Tuning the lattice parameter c of Ba2LaSbO6 (C2/m) through the pressure

The question addressed by these PW91 calculations in SIESTA 5.4.2 is at which pressure the lattice parameter c of Ba2LaSbO6 (C2/m) equals 6.188 Å, within a tolerance of 0.007 Å. Runs can be performed at 0, 3, 6 and 12 GPa, and at no settings in between.

We start at 12 GPa, where the calculation yields 6.098 Å.

At this point the result is too low. It is known that pressure usually shortens the lattice parameters. This points the search toward 3 GPa, where the value is 6.192 Å. The value is close enough to the target, and the search ends after two runs.